# Finding the pressure that gives Ag3Au7Sn2Bi3 (P3m1) a set lattice parameter a

The task: find the pressure that gives Ag3Au7Sn2Bi3 (P3m1) a lattice parameter a of 4.615 Å, within 0.005 Å. We calculate with PET-OMat-S in UPET 0.3.1. We restrict the search to the settings we can compute, which are 0, 1.5, 3, 4.5 and 6 GPa.

We start at 0 GPa. The result is 4.663 Å. Here pressure usually shortens the lattice parameters. Our result is too high, so 3 GPa is the sensible next step. It yields 4.614 Å. That is close enough to 4.615 Å, and we stop here after two runs. To hit 4.615 Å exactly, the setting would be about 2.94 GPa, by interpolation between the runs.